Search among crystals that contain magnesium for a target maximum zone-centre phonon frequency without LO shift

Search over 11 crystals that contain magnesium for a maximum zone-centre phonon frequency without LO shift of 595 cm⁻¹, to within 10 cm⁻¹. Calculations: PBEsol in SIESTA, one crystal at a time. Table of bulk moduli for the candidates, taken from earlier calculations:

| candidate | structure | bulk modulus (GPa) |
|---|---|---|
| MgTaO3 | cubic perovskite | 210 |
| Mg2Pt | antifluorite | 76 |
| MgZn2CdO4 | P3m1 | 134 |
| MgB2 | P6/mmm | 154 |
| Mg3ZnSe4 | C2/m | 68 |
| Mg2TeSe | R-3m | 53 |
| Mg3Ni | Cu3Au type | 63 |
| MgCdHgTe3 | P3m1 | 43 |
| MgSnPbS3 | P3m1 | 65 |
| Mg7Se2S5 | I-4m2 | 53 |
| SrMgSi | P4/nmm | 46 |

For crystals that contain magnesium, a higher bulk modulus has mostly gone with a higher maximum zone-centre phonon frequency without LO shift in earlier results. This guides the choice here.

Started with Mg2TeSe. Its maximum zone-centre phonon frequency without LO shift comes out at 305 cm⁻¹. Going to a higher bulk modulus because the value is too low: MgB2, bulk modulus 154 GPa, result 683 cm⁻¹. Linear estimate from the last two results: target near a bulk modulus of 130 GPa. Closest remaining candidate is MgZn2CdO4 (134 GPa). Result: 595 cm⁻¹. Match found: this is the crystal that was looked for. Search closed.